Matching a wanted minimum direct gap across crystals that contain aluminium

Among 9 crystals that contain aluminium, we look for one with a minimum direct gap of 2.92 eV, to within 0.10 eV. Candidates are calculated one after another with r2SCAN in the unnamed plane-wave code. The crystal structures had been relaxed with PBEsol before these calculations.

Known values of the mean atomic mass for the candidates are listed here.

| candidate | structure | mean atomic mass (u) |
|---|---|---|
| AlB2N3 | P3m1 | 15.10 |
| AlP | wurtzite | 28.98 |
| Sc2AlGaSiO8 | Cm | 26.36 |
| Al2In4As3P3 | Cm | 69.24 |
| AlGaAg2As2I2 | C2 | 89.51 |
| V3Al3N8 | Pm | 24.70 |
| AlGaCu2Se4 | I-4 | 67.46 |
| Al2Ga4AsP5 | Pmm2 | 46.89 |
| AlGa4SbAs4 | Cm | 72.73 |

Earlier results for crystals that contain aluminium show that those with a higher mean atomic mass mostly have a smaller minimum direct gap. This guides the choice of the next candidate.

The calculation for AlB2N3, the first candidate, gives 5.44 eV. The value exceeds the target. A crystal with a higher mean atomic mass is next, Al2Ga4AsP5 with 46.89 u, and it gives 1.87 eV. A straight line through the last two points reaches the target at a mean atomic mass near 37.54 u. Closest among the rest is AlP, with 28.98 u, giving 2.92 eV. Its value matches the target of 2.92 eV within the tolerance, so this is the crystal we were looking for.